The task is to find the pressure at which the lattice parameter a of ZnHgS2 (P3m1) reaches 3.95 Å, to within 0.01 Å. Calculations with r2SCAN in VASP 6.6.1 are used to answer it. Runs are limited to 0, 1, 2 and 3 GPa, and no intermediate settings are available.

The first run, at 3 GPa, gives 3.91 Å.

It is known that pressure usually shortens the lattice parameters. As the present value is too low, the next run uses 2 GPa, which returns 3.93 Å.

On a linear estimate the target lies at roughly 1.0 GPa, so the next run was at 1 GPa. It gives 3.95 Å.

That lies within tolerance, and no further runs are needed.